The band gap of 11 crystals of space group I-4 is calculated one candidate at a time, with optB88-vdW in CP2K 2026.2, until one reaches 0.670 eV within 0.080 eV. The formation energy of each candidate, known from earlier calculations, is listed below.

<table>
<tr><th>candidate</th><th>formation energy (eV/atom)</th></tr>
<tr><td>LaLuNb2S8</td><td>-1.5341</td></tr>
<tr><td>ZnAu2SiSe4</td><td>-0.2065</td></tr>
<tr><td>Zn2SiGeSb4</td><td>0.0151</td></tr>
<tr><td>ZnAg2SiSe4</td><td>-0.3624</td></tr>
<tr><td>Li2GaInS4</td><td>-1.1599</td></tr>
<tr><td>GaInAg2S4</td><td>-0.6022</td></tr>
<tr><td>Zn2SiGeAs4</td><td>-0.1724</td></tr>
<tr><td>Na2GaInS4</td><td>-1.0642</td></tr>
<tr><td>K2GaInS4</td><td>-1.1498</td></tr>
<tr><td>GaInAu2S4</td><td>-0.4291</td></tr>
<tr><td>ZnCu2SiSe4</td><td>-0.3843</td></tr>
</table>

For crystals of space group I-4, earlier results link a higher formation energy to a smaller band gap in most cases. The choice follows this rule.

1. For Na2GaInS4, the first candidate, the band gap is 2.000 eV.
2. Too high. Next is a crystal with a higher formation energy: ZnAg2SiSe4, at -0.3624 eV/atom. It gives 0.696 eV.

That is close enough to the target, and this crystal is the one looked for.